# Search for the share of Ga replaced by Al that gives HfZn3Ga3 (R-3m) a target volume per atom

At which share of Ga replaced by Al does HfZn3Ga3 (R-3m) have a volume per atom of 17.723 Å³? A deviation of up to 0.007 Å³ is accepted. The search uses r2SCAN calculations run in the unnamed code. Runs are possible only at the following settings: 0, 33.3, 66.7 and 100 %.

The search starts at 66.7 %. The result is 17.784 Å³. The value is too high. A single run cannot show the direction. So a second run is made at 33.3 %, giving 17.725 Å³. This value is within the tolerance around the target of 17.723 Å³. The search is complete after two runs.